# Finding the strain along [110] under uniaxial stress that gives SiO2 (rutile) a chosen static permittivity

At which strain along [110] under uniaxial stress does the static permittivity of SiO2 (rutile) reach 11.16 within 0.10? Determined by calculations with PBE in VASP 6.6.1. Calculations can be run at -1.2, 0, +1.2 and +2.4 % and at no other settings.

First run at 0 % gives 11.54. Too high, direction unknown from one run. Second run at +1.2 % gives 12.25. By a straight line through the last two runs, the target lies at about -0.6 %. Run at -1.2 %, the nearest available: 11.12. The search is complete after three runs, as this result lies within tolerance.